**Screening crystals that contain indium for one particular mean nearest-neighbour distance**

The task is to find, among 10 crystals that contain indium, one with a mean nearest-neighbour distance of 2.41 Å, give or take 0.01 Å. Each candidate is calculated in turn with GFN1-xTB in tblite 0.8.0. The mean atomic mass of each candidate is known in advance, as the table shows:

| candidate | structure | mean atomic mass (u) |
|---|---|---|
| YGa6InN8 | C2/m | 45.9 |
| Al3Ga2In3As2P6 | P1 | 56.3 |
| Al4In2As3P3 | P3m1 | 54.6 |
| In7SbAs2P4 | Cm | 85.7 |
| In5AsP4 | R3m | 77.3 |
| Al3GaIn3P7 | R3m | 50.9 |
| InBi3Te3 | R3m | 160.7 |
| Al2InP3 | Cmc2_1 | 43.6 |
| AlGa2In2As4P | Cm | 72.7 |
| AlIn2P3 | I-4m2 | 58.3 |

The choice of candidates draws on a trend seen in crystals that contain indium. There, a higher mean atomic mass mostly goes with a larger mean nearest-neighbour distance.

The search opens with AlIn2P3. Its mean nearest-neighbour distance is 2.49 Å.

This is above the target. A candidate with a lower mean atomic mass should help, and YGa6InN8 has one, at 45.9 u. Its result is 2.12 Å.

A linear estimate from the last two results points to a mean atomic mass near 55.6 u. The closest remaining candidate is Al3Ga2In3As2P6, with 56.3 u. Its result is 2.41 Å.

That result is close enough to the target of 2.41 Å. The search ends with this crystal.